### Pressure required for a given band gap of HgPI2N (Amm2)

This entry determines the pressure at which the band gap of HgPI2N (Amm2) reaches 1.01 eV, within 0.03 eV, using optB88-vdW calculations in CP2K 2026.2. Calculations are available only at the following settings: 0, 1, 2, 3 and 4 GPa.

The search begins at 1 GPa, with a result of 0.96 eV. This is too low. A single run does not show which way to go, so a second run is made at 2 GPa. It gives 0.84 eV.

The direction was wrong. At 0 GPa, on the other side, the result is 1.09 eV. The search ends without a match. The target of 1.01 eV falls between the results for 0 GPa and 1 GPa, two neighbouring settings, and neither is within the tolerance. 1 GPa is closer, with 0.96 eV, and a straight line between the results meets the target at about 0.6 GPa.